In this example we had 12 crystals of space group I-4 and wanted to find one with a minimum direct gap of 2.53 eV, within 0.08 eV. We calculated the minimum direct gap with optB88-vdW in SIESTA, one candidate at a time. Before starting, we collected the volume per atom of every candidate from earlier calculations, as shown in the following table.

```
candidate   volume per atom (Å³)
Li2ZnSnSe4                 25.35
Cd2SiGeN4                  12.90
Mg2SiGeN4                  11.54
ZrHfGe2O8                  10.71
Zn2InPN4                   12.00
Sr2SiGeN4                  14.09
Zn2GaPN4                   10.98
Ca2SiGeN4                  12.84
ZrHfTi2O8                  10.88
Zn2AlPN4                   10.71
Ba2SiGeN4                  15.58
ScZn2PN4                   11.65
```

Among crystals of space group I-4, a larger volume per atom had mostly gone together with a smaller minimum direct gap in earlier results. This pattern helped us decide which candidate to try.

We started with ZrHfTi2O8. Its minimum direct gap was 3.25 eV. Since the value was too high, the next candidate needed a larger volume per atom. We took Sr2SiGeN4 (14.09 Å³), which gave 3.41 eV. Against the rule of thumb, Sr2SiGeN4 took us further from the target. This showed that the volume per atom alone did not decide the result, and the search went on. Since the value was too high, the next candidate needed a larger volume per atom. We took Ba2SiGeN4 (15.58 Å³), which gave 2.58 eV. This was the crystal we had been looking for, so the search stopped here.